# Finding the pressure at which Ga2In3As2P3 (R3m) reaches a target mean nearest-neighbour distance

At what pressure is the mean nearest-neighbour distance of Ga2In3As2P3 (R3m) equal to 2.532 Å, within 0.002 Å? We answer with PBE runs in CP2K. Runs are possible only at 0, 1, 2, 3 and 4 GPa.

A first run at 1 GPa yields 2.518 Å. With the value too low and given that pressure usually brings the atoms closer together, the search moves to 0 GPa. Result: 2.532 Å. So the setting sought is 0 GPa, where the value is 2.532 Å. It took two runs to reach 2.532 Å.